For ZnCdHg3Te4Se (Cm), the biaxial strain in the (010) plane is varied until the mean nearest-neighbour distance reaches 2.745 Å within 0.001 Å. Each run is a PBE calculation in VASP 6.6.1. No values are stored for settings other than 0, +0.8, +1.6 and +2.4 %.

At +2.4 %, the starting run gives 2.764 Å.
It is known that stretching a crystal usually moves its atoms apart. With the current value too high, the next setting is +0.8 %, and it gives 2.745 Å.
That result is close enough to 2.745 Å, and the search stops after two runs.